Using PET-OMAD-S in UPET 0.3.1, we calculate the mean nearest-neighbour distance of 14 crystals of space group Cm one after the other until one of them comes within 0.050 Å of 2.098 Å.

Each candidate's mean atomic mass is already available and is shown in the table.

\begin{tabular}{lr}
\hline
candidate & mean atomic mass (u) \\
\hline
TaNb3As2P2 & 83.93 \\
ScAl2In3N6 & 43.95 \\
Mg6SbAs3 & 49.24 \\
AlGaAsN & 46.41 \\
Pd5Pt3Si4Ge4 & 95.01 \\
Ga2In3N5 & 55.39 \\
GaInP2 & 61.62 \\
LuZr & 133.10 \\
AlGaSe3 & 66.72 \\
Cs4Mg2SbAsI2 & 103.07 \\
SbAs3Te5Se & 106.35 \\
Al5GaIn2As6N2 & 56.99 \\
Ga2In2AsN3 & 60.75 \\
ScGa5N6 & 39.80 \\
\hline
\end{tabular}

For crystals of space group Cm, earlier calculations show that the mean nearest-neighbour distance is mostly larger where the mean atomic mass is higher. We made use of this trend when choosing candidates. First we calculate SbAs3Te5Se and obtain 2.807 Å. The result is above the target. We therefore pick Ga2In3N5, whose mean atomic mass is lower at 55.39 u, and obtain 2.009 Å. The next candidate is chosen with a straight line through the last two results, which meets the target at a mean atomic mass of about 61.07 u. This is closest to Ga2In2AsN3 (60.75 u), which gives 2.084 Å. Since this crystal meets the target, we stop here.